## Finding the biaxial strain in the (0001) plane that gives GaAlN2 (P3m1) a target band gap

The aim of this search is to find the biaxial strain in the (0001) plane at which the band gap of GaAlN2 (P3m1) reaches 2.85 eV, within 0.01 eV. Each run is a revPBE+D3(BJ) calculation in Quantum ESPRESSO. The calculations start from structures that were relaxed earlier with PBEsol. Runs are available only at the following settings: 0, +0.8, +1.6 and +2.4 %.

At +1.6 %, the first calculation gives 2.76 eV. The result lies below the target. With only one run, the direction is not yet known, so the next run is placed at 0 %. It gives 2.85 eV. This value matches 2.85 eV within the tolerance, which ends the search.